### Finding the share of As replaced by Sb that gives GaB5As6 (Cm) a target lattice parameter c

The question here is at which share of As replaced by Sb the lattice parameter c of GaB5As6 (Cm) reaches 8.40 Å, within 0.04 Å, and we answer it with PBE calculations in the unnamed plane-wave code. Runs are only possible at the following settings: 0, 33.3, 50, 83.3 and 100 %.

The first run, at 50 %, gives 8.74 Å. Because the result is too high and the trend is not yet known, a second calculation follows at 100 %, with 9.16 Å. The linear estimate from the last two runs is about 10 %. The closest setting we can use is 0 %, which yields 8.38 Å. The result is within the tolerance, which completes the search after three runs.